# Volume per atom of Si2CO6 (C2) as a function of strain along [010] under uniaxial stress

Problem: find the strain along [010] under uniaxial stress for which the volume per atom of Si2CO6 (C2) equals 10.59 Å³ within a tolerance of 0.01 Å³. Calculations use PBE in VASP. Consider only -2, -1, 0, +1 and +2 %, since runs at any other setting are not possible here.

We begin at 0 % and obtain 10.69 Å³.

The value so far is too high. Since stretching a crystal usually gives it more volume, the next setting is -2 %. It gives 10.58 Å³.

The tolerance is satisfied, and the search is complete.